### Screening films with (11-20) faces for a wanted ionisation energy

Which of 9 films with (11-20) faces has an ionisation energy of 5.44 eV, within 0.08 eV? The ionisation energy is calculated with r2SCAN+SOC in the unnamed code, one candidate at a time. Structures: relaxed with r2SCAN before these calculations.

The table lists the band gap of every candidate, as known from earlier calculations.

| candidate | crystal structure | film | band gap (eV) |
|---|---|---|---|
| InCdSbS(11-20) | R3m | 6.6 Å | 1.4 |
| Ge3Sn(11-20) | P3m1 | 8.3 Å, H-capped | 1.3 |
| InP(11-20) | wurtzite | 10.4 Å | 1.7 |
| BaHfAs2(11-20) | R-3m | 8.0 Å | 0.5 |
| CuSiAsS(11-20) | R3m | 9.4 Å | 0.4 |
| HgGeS(11-20) | P3m1 | 10.7 Å | 1.2 |
| Sr2Au2AsP(11-20) | P-6m2 | 11.0 Å | 0.2 |
| CuGeAsSe(11-20) | R3m | 3.9 Å | 1.1 |
| SrCuAs(11-20) | P6_3/mmc | 4.2 Å | 1.1 |

Guide: for films with (11-20) faces, earlier results show a higher ionisation energy mostly where the band gap is larger.

The first run, for InCdSbS(11-20), gives 5.29 eV. Too low, hence InP(11-20), with band gap 1.7 eV, which is larger. It gives 5.51 eV. This is the crystal sought. The search took two runs.